The question addressed is at which pressure the volume per atom of TaReMo2S8 (P2/m) comes to 17.18 Å³, within 0.06 Å³. It is answered with r2SCAN+D3(BJ) calculations in VASP 6.6.1. No settings other than 0, 1.5, 3 and 4.5 GPa can be used for runs.

The first run, at 1.5 GPa, gives 17.57 Å³.
The value obtained so far is too high. Since pressure lowers the volume per atom, 3 GPa was run next, and 17.15 Å³ was obtained.
With this, 17.18 Å³ is reached within the tolerance, and no further setting is tried.
An interpolation between the runs gives about 2.89 GPa for exactly 17.18 Å³.